# Tuning the in-plane stress of SnSe2 (CdI2 type) by biaxial strain in the (0001) plane

To find the biaxial strain in the (0001) plane at which SnSe2 (CdI2 type) had an in-plane stress of 1.0 GPa, within 0.2 GPa, a series of LDA+SOC calculations was run in VASP 6.6.1. Runs could be performed only at -2, -1, +1 and +2 %.

A first run was made at −2 % and gave −2.5 GPa. The result up to this point had been too low. As more stretching needs more tensile stress, −1 % lay on the side that should correct this, and it gave −1.2 GPa. A linear estimate from the last two runs put the target at about +0.7 %, so the next run was made at the nearest available setting, +1 %. It gave 1.0 GPa. This met the target within the tolerance, which concluded the search.